We search 8 sheets that contain sulfur for an electron affinity of 4.11 eV, within 0.04 eV, calculating one candidate at a time with PBEsol in PySCF. Before these calculations, all structures had been relaxed with r2SCAN. For each candidate, the band gap from earlier calculations is given in the table.

<table>
<tr><th>candidate</th><th>band gap (eV)</th></tr>
<tr><td>HfSnS4</td><td>0.304</td></tr>
<tr><td>HfSeS</td><td>0.873</td></tr>
<tr><td>Hf4Te3SeS4</td><td>0.162</td></tr>
<tr><td>Zr2Se3S</td><td>0.534</td></tr>
<tr><td>Sb2AsPS8</td><td>0.895</td></tr>
<tr><td>Pt2SnS6</td><td>1.550</td></tr>
<tr><td>Pd2Pt2TeSe4S3</td><td>1.304</td></tr>
<tr><td>Hf2TeSeS2</td><td>0.464</td></tr>
</table>

For sheets that contain sulfur, earlier results indicate that the electron affinity is mostly smaller where the band gap is larger. The choice of candidates follows this.

Starting with Hf2TeSeS2, the result is 5.01 eV.

This is too high, so a crystal with a larger band gap is next: Sb2AsPS8, with a band gap of 0.895 eV. It gives 4.52 eV.

A straight line through the last two results puts the target at a band gap of about 1.256 eV. Of the remaining candidates, Pd2Pt2TeSe4S3 comes nearest (1.304 eV) and gives 4.10 eV.

With a result inside the tolerance, this is the crystal sought, found after three runs.